The aim is to find the strain along [11-20] under uniaxial stress that brings the transverse strain of In4As3P (R3m) to 0.295 %, with a tolerance of 0.070 %. Runs were done with PBEsol in VASP 6.6.1. Apart from -2.4, -1.2, +1.2 and +2.4 %, no settings are accessible to the runs.

The initial run was done at +1.2 % and yields -0.344 %.

The value so far is too low. Since a crystal that is stretched in one direction usually shrinks across it, the next run uses -2.4 %, which gives 0.671 %.

The linear estimate based on the last two points is about -1.1 %. Since -1.2 % is the nearest setting that can be used, it was run next and yields 0.339 %.

The run at -1.2 % gives 0.339 %, which is within the tolerance. The search is therefore complete after three runs.